This search varies the share of Si replaced by Ge for SiO2 (P6_322). The target volume per atom is 16.84 Å³, within 0.08 Å³. Each run is a calculation with PBE in the unnamed plane-wave code. Only the settings 0, 25, 50, 75 and 100 % can be computed.

Run 1 is at 50 %. It gives 17.01 Å³. This is too high. The direction is not yet known, so a second run is made at 100 %. It gives 18.19 Å³. The value moved away from the target. So the next run goes the other way, to 0 %. It gives 16.20 Å³. A straight line through the last two runs reaches the target at about 32 %. The nearest available setting is 25 %. It gives 16.62 Å³. The search ends without a match. The target 16.84 Å³ lies between the results for 25 % and 50 %. These are neighbouring settings. Both results miss the tolerance. Setting 50 % comes closest, at 17.01 Å³. Linear interpolation gives about 39 %.